### Finding the biaxial strain in the (10-10) plane that gives Sn4SeS7 (R3m) the wanted band gap

Question: at which biaxial strain in the (10-10) plane does Sn4SeS7 (R3m) reach a band gap of 0.51 eV, to within 0.01 eV? The answer comes from LDA calculations run in VASP 6.6.1. The available runs cover -2.4, -1.6, -0.8 and 0 %, and nothing in between or beyond.

We start at 0 %, which gives 0.72 eV. An extreme setting was tried first. The value there is too high. Only one direction is left open. Setting −0.8 % is run next. It yields 0.65 eV. A linear estimate from the last two runs points to about −2.40 %. We use −2.4 %, the closest setting available, and get 0.51 eV. That meets the target: at −2.4 % the value is 0.51 eV, after three runs.